**Selecting from crystals that contain aluminium by maximum zone-centre phonon frequency without LO shift**

The aim is to find, among 15 crystals that contain aluminium, a crystal whose maximum zone-centre phonon frequency without LO shift is 1108.71 cm⁻¹ to within 30.00 cm⁻¹. Candidates are calculated one after another using SevenNet-0 in SevenNet.

The table below lists the mean nearest-neighbour distance of each candidate, taken from previous calculations.

| candidate | structure | mean nearest-neighbour distance (Å) |
|---|---|---|
| Al2CuAg | Cm | 2.61 |
| AlGaO3 | I4/mcm | 1.91 |
| Al2Ru5 | R-3m | 2.58 |
| ScAl2N3 | I-4m2 | 1.95 |
| ZrAlW2C4 | C2/m | 2.16 |
| AlCuO2 | I-42d | 1.88 |
| NaAlTe2 | P3m1 | 2.69 |
| TiAl2Cu | P4/mmm | 2.73 |
| AlPO4 | I-4 | 1.57 |
| Al2RhIr | P4/mmm | 2.60 |
| Ta4Al11Ni | C222 | 2.67 |
| ErAlP2O8 | I-4m2 | 1.66 |
| Al2Ga4Sb3P3 | P-4m2 | 2.47 |
| AlInCd3O6 | R3m | 2.14 |
| Al2Ga2SiO8 | C2/m | 1.83 |

For crystals that contain aluminium, previous results indicate that the maximum zone-centre phonon frequency without LO shift is mostly lower where the mean nearest-neighbour distance is larger. The choice of candidates is guided accordingly. Calculation begins with ZrAlW2C4, which gives 670.38 cm⁻¹. Since the value falls short of the target, the next candidate has a smaller mean nearest-neighbour distance. This is AlPO4 (1.57 Å), which yields 1083.18 cm⁻¹. This crystal therefore meets the requirement, and the search concludes after two runs.